At which biaxial strain in the (0001) plane does the mean nearest-neighbour distance of CdHgTeS (P3m1) reach 2.599 Å, within 0.001 Å? This is answered by calculations with PBEsol in VASP 6.6.1. The possible settings for a run are limited to -0.8, 0, +0.8 and +1.6 %, so the answer has to be found among these values.

Run 1 is made at +1.6 %. It gives 2.618 Å.

So far the result is too high. It is known that stretching a crystal usually moves its atoms apart. The search therefore continues with 0 %, and the calculation returns 2.605 Å.

A linear estimate from the last two points puts the target near −0.74 %, so the run is made at −0.8 %, the closest setting available, and gives 2.599 Å.

The result lies close enough to the target of 2.599 Å, and the search stops after three runs.